Here I looked for the strain along [1-100] under uniaxial stress that gives NaSr3BiO6 (R-3c) a volume per atom of 16.061 Å³, allowing a deviation of 0.010 Å³. All runs used MACE-MPA-0 in MACE. One thing to be aware of is that the setting cannot be varied freely. Runs are possible at -1.2, 0, +1.2 and +2.4 % and at no other values.

The first run, at 0 %, gives 15.866 Å³. The current result is too low, and stretching a crystal usually gives it more volume. Putting those two together, the next setting to try was +1.2 %. It gave 15.959 Å³. Drawing a straight line through the last two results puts the target at roughly +2.5 %. The closest setting I could use is +2.4 %, and it gives 16.061 Å³. This result is within the tolerance, which ends the search.